### Matching a desired density across crystals that contain sulfur

Calculations with tblite at the GFN1-xTB level were carried out candidate by candidate to find which of 10 crystals that contain sulfur has a density of 8.4 g/cm³ within 0.2 g/cm³.

Each candidate's mean atomic mass, known in advance, is listed below.

| candidate | mean atomic mass (u) |
|---|---|
| TiMoSe2S2 (P-6m2) | 61 |
| ZrS2 (P4_2/nmc) | 52 |
| W3MoSe4S4 (P-6m2) | 91 |
| WMoS4 (C2/m) | 68 |
| WMo3TeS7 (P3m1) | 69 |
| Mo6SbS8 (R-3) | 64 |
| W3MoSe7S (P3m1) | 103 |
| NbMoS4 (Pmma) | 53 |
| Pt2SeS (P4/mmm) | 125 |
| W4Se7S (Cm) | 110 |

Earlier results for crystals that contain sulfur show that those with a higher mean atomic mass mostly have a higher density. This guides the choice among the candidates.

A first calculation for Mo6SbS8 gives 5.7 g/cm³. The value lies below the target, and the next candidate, W3MoSe4S4, has a higher mean atomic mass of 91 u. It yields 8.4 g/cm³. This crystal is therefore the one that was looked for, and the search ends after two runs.